For Si3N4 (P6_3/m), I need the strain along [0001] under uniaxial stress that brings the mean nearest-neighbour distance to 1.737 Å, within 0.001 Å. The runs use PET-OMat-S in UPET 0.3.1. I have no settings other than -2.4, -1.6, -0.8 and 0 % to work with.

Starting point 0 %. Result: 1.744 Å. Current result: too high. Because stretching a crystal usually moves its atoms apart, the next setting is -0.8 %. It gives 1.742 Å. From a straight line through the last two runs: about -2.80 %. Next run at -2.4 %, the closest I can use. Result: 1.732 Å. A straight line through the last two runs reaches the target at about -1.60 %. The nearest setting available is -1.6 %, which gives 1.737 Å. That meets the target of 1.737 Å, and I end the search.